For PbTe (rock salt), find the shear strain between [110] and [001] at which the band gap comes to 1.032 eV within 0.020 eV. Each run is a calculation with HISS in the unnamed code. At settings other than 0, +1.2, +2.4 and +3.6 %, no runs are possible.

At 0 %, the first run gives 1.271 eV. Result of the first run: too high, at an extreme setting. That leaves the settings on one side only. Next: +2.4 %, which gives 1.083 eV. The straight line through the last two points meets the target near +3.1 %. Next, then, is +3.6 %, with 0.985 eV. Final answer: none of the settings works. The results for +2.4 % and +3.6 %, two neighbouring settings, bracket the target of 1.032 eV, but both lie outside the tolerance. The best is +3.6 %, with 0.985 eV. Linear interpolation reaches the target at roughly +3.0 %.